For Ge3SnSe2S2 (Imm2), the goal is a lattice parameter a of 5.6323 Å within 0.0040 Å, and MACE-MPA-0 calculations in MACE 0.3.16 are used to find the pressure that achieves it. Because the runs could be performed only at 0, 0.5, 1 and 2 GPa, the search for the wanted value is restricted to these settings.

We begin at 0 GPa, which yields 5.6864 Å.

The value so far was too high. Because pressure usually shortens the lattice parameters, the next run used 1 GPa, which gave 5.6336 Å.

This lies within the tolerance, so the search ends here.